**Screening crystals that contain vanadium for a target electron mean free path at 300 K**

To find a crystal among 10 crystals that contain vanadium whose electron mean free path at 300 K equals 12.34 nm within 0.40 nm, we calculated the electron mean free path at 300 K candidate by candidate using PBEsol in the unnamed plane-wave code.

Earlier calculations provide the Fermi velocity for each candidate, and these values are collected in the following table.

\begin{tabular}{lrr}
\hline
candidate & structure & mean Fermi velocity (×10⁵ m/s) \\
\hline
VRuGe & P-6m2 & 4.0 \\
V3W & Fm-3m & 4.4 \\
TaVC2 & R3m & 3.4 \\
VWN2 & Imm2 & 4.1 \\
VW2 & I4/mmm & 7.1 \\
TiVB2 & P4/mmm & 5.9 \\
VP & NiAs type & 2.4 \\
VSe & WC type & 3.1 \\
HfVB2 & P4/mmm & 6.2 \\
TaVC2 & R-3m & 5.0 \\
\hline
\end{tabular}

Among crystals that contain vanadium, earlier results indicate that a higher Fermi velocity is mostly accompanied by a longer electron mean free path at 300 K. This relation was used to select the next candidate.

1. We began with VWN2, for which the calculation yields 6.85 nm.
2. As the value lies below the target, the search continued with TaVC2 (R-3m), which has a higher Fermi velocity of 5.0 ×10⁵ m/s and gives 3.60 nm.
3. The value for TaVC2 (R-3m) departs further from the target, against the expected trend, so the Fermi velocity evidently does not determine the outcome on its own. We nevertheless continued the search. As the value lies below the target, the search continued with VW2, which has a higher Fermi velocity of 7.1 ×10⁵ m/s and gives 23.55 nm.
4. A straight line through the last two results puts the target at a Fermi velocity of about 5.9 ×10⁵ m/s. Of those left, TiVB2 comes nearest (5.9 ×10⁵ m/s), and it gives 12.38 nm.

With agreement within the tolerance, this crystal is the one sought, found after four runs.